Identifying a crystal with the required density among crystals of space group P4/nbm

From a set of 9 crystals of space group P4/nbm, a crystal with a density of 15.567 g/cm³ is sought, with a tolerance of 0.200 g/cm³. The density is computed for one candidate at a time using r2SCAN in the unnamed code. For all candidates, the mean atomic mass is available in advance. The values are as follows.

<table>
<tr><th>candidate</th><th>mean atomic mass (u)</th></tr>
<tr><td>NiPdB</td><td>58.64</td></tr>
<tr><td>ZrSiO4</td><td>30.55</td></tr>
<tr><td>BiVO4</td><td>53.99</td></tr>
<tr><td>YNbO4</td><td>40.97</td></tr>
<tr><td>SrAlGaS4</td><td>44.65</td></tr>
<tr><td>SrAlGaSe4</td><td>71.46</td></tr>
<tr><td>PbSeS</td><td>106.08</td></tr>
<tr><td>ZrGeO4</td><td>37.98</td></tr>
<tr><td>Ta4BC</td><td>124.44</td></tr>
</table>

In earlier results for crystals of space group P4/nbm, those with a higher mean atomic mass have mostly shown a higher density. The search makes use of this relation when selecting candidates.

1. The first calculation is carried out for SrAlGaS4 and yields a density of 3.115 g/cm³.
2. As the result is too low, a candidate with a higher mean atomic mass is taken next. For PbSeS (106.08 u), the calculation gives 6.891 g/cm³.
3. Being below the target, this result points to a crystal with a higher mean atomic mass. Ta4BC, whose mean atomic mass is 124.44 u, gives 15.631 g/cm³.

The value agrees with the target of 15.567 g/cm³ within the tolerance, so this crystal is the one being looked for.